Using SIESTA 5.4.2 with AM05, we vary the pressure for CaSiO3 (cubic perovskite) until its band gap comes to 4.106 eV, within 0.040 eV. The available runs cover 0, 3, 6 and 9 GPa and no other settings.

At 0 GPa, the first result is 3.599 eV. Run one was made at the edge of the available settings. Its value was too low, which leaves settings on one side only. Setting 6 GPa comes next and gives 3.983 eV. The straight line through the last two results meets the target at roughly 7.9 GPa. Running at the nearest setting, 9 GPa, gives 4.174 eV. The search ends without a match. Settings 6 GPa and 9 GPa are neighbours, and their results enclose 4.106 eV, yet both fall outside the tolerance. Closest is 9 GPa at 4.174 eV. Linear interpolation puts the target near 7.9 GPa.